The question is at which biaxial strain in the (001) plane the Drude plasma energy of Hf2Au (I4/mmm) reaches 3.534 eV, within 0.010 eV. I answered it with PBEsol calculations in the unnamed plane-wave code. Calculations can only be done at 0, +0.8, +1.6 and +2.4 %.

Starting at 0 %, the result is 3.745 eV. The first result, taken at the outermost setting, exceeded the target. The search can only move one way from there, so +1.6 % followed, giving 3.551 eV. The change was in the right direction but fell short, so I continued to +2.4 %, which gives 3.527 eV. That result is within the tolerance of the target, which ends the search. The runs, interpolated, place exactly 3.534 eV at around +2.167 %.